# Matching a target electron affinity within films that contain phosphorus

Problem: which of 11 films that contain phosphorus has an electron affinity of 4.27 eV, within 0.04 eV? The electron affinity is calculated with RPBE in SIESTA, one candidate at a time. The crystal structures were relaxed beforehand with another method, PBE.

For each candidate, earlier calculations provide the band gap:

| candidate | crystal structure | film | band gap (eV) |
|---|---|---|---|
| Ga2AsP(11-20) | R3m | 8.0 Å | 1.3 |
| BP(10-10) | wurtzite | 8.3 Å | 0.8 |
| Ga2In3As2P3(100) | Imm2 | 6.2 Å | 0.4 |
| In5AsP4(100) | Imm2 | 4.2 Å | 1.9 |
| In5As2P2N(11-20) | R3m | 4.2 Å | 1.7 |
| AlB2P3(11-20) | P3m1 | 3.4 Å | 1.5 |
| AlGaPN(11-20) | P3m1 | 7.1 Å | 1.2 |
| La2ZnP2Te(11-20) | P-6m2 | 9.2 Å | 1.2 |
| Al5As4P(100) | Imm2 | 8.0 Å | 1.3 |
| AlGa4P5(100) | I-4m2 | 7.8 Å | 1.4 |
| GaAlP2(11-20) | R3m | 3.9 Å | 2.2 |

Earlier results for films that contain phosphorus show that those with a larger band gap mostly have a smaller electron affinity. This guides the choice of the next candidate.

Candidate one, AlGa4P5(100), has an electron affinity of 3.86 eV. Below the target: a smaller band gap is needed, and BP(10-10), at 0.8 eV, gives 4.27 eV. The search therefore ends here, after two runs, with the crystal that reaches 4.27 eV.